Using GPAW with PBEsol, I searched for the biaxial strain in the (001) plane at which the density of AlAs (zinc blende) comes to 3.828 g/cm³, within 0.010 g/cm³. The runs are limited to the following settings: -4.5, -3, -1.5 and 0 %.

Starting point 0 %, result 3.684 g/cm³. The value so far is too low. Since stretching a crystal usually lowers its density, the next run goes to −3 %, which gives 3.804 g/cm³.

Still short of the target in the right direction, so I continued to −4.5 % and got 3.871 g/cm³. Neither −4.5 % nor −3 % gets within the tolerance, although the target of 3.828 g/cm³ lies between their results and the two settings are neighbours. Closest result: 3.804 g/cm³, from −3 %. By linear interpolation the target corresponds to about −3.5 %.